A target density of states near the Fermi level among crystals that contain magnesium

The search covers 10 crystals that contain magnesium and seeks a density of states near the Fermi level of 1.576 states/eV per atom, within 0.050 states/eV per atom. Each step is one revTPSS calculation in VASP 6.6.1. Relaxation of the structures was done first, with PBE.

Already known for every candidate is its mean atomic mass:

```
candidate	mean atomic mass (u)
MgZn2Ni (P4/mmm)	53.4
MgO2 (I4_1/amd)	18.8
SrMg2Al2 (Cm)	38.0
MgO2 (fluorite)	18.8
MgO2 (rutile)	18.8
Mg4ZnPd (C2/m)	44.8
BaMg2Al2 (Cm)	48.0
Mg2Zn (R32)	38.0
Mg4AuBi2Sb3 (Pm)	107.7
MgNi4Si (P-6m2)	47.9
```

Guide: among crystals that contain magnesium, earlier results link a higher mean atomic mass with a lower density of states near the Fermi level in most cases. Mg4AuBi2Sb3 is calculated first and gives 0.083 states/eV per atom. The result is below the target. A lower mean atomic mass is needed, so SrMg2Al2 (38.0 u) comes next and gives 0.415 states/eV per atom. To raise the result, the next crystal has a lower mean atomic mass: MgO2 (I4_1/amd), 18.8 u, giving 1.546 states/eV per atom. This matches the target of 1.576 states/eV per atom, so this crystal is the one sought. The search ends after three runs.